Goal: a band gap of 1.40 eV for SnS2 (single layer), within 0.01 eV, by choice of strain along a shortest lattice vector under uniaxial stress. The runs are done with PBEsol in the unnamed plane-wave code. The choice of settings is limited to 0, +1, +2 and +4 %.

A first run at 0 % returns 1.53 eV. The first result, taken at an end of the range, was too high. This leaves only one direction open. Running with +2 % gives 1.40 eV. This meets the target of 1.40 eV within the tolerance, and the search stops.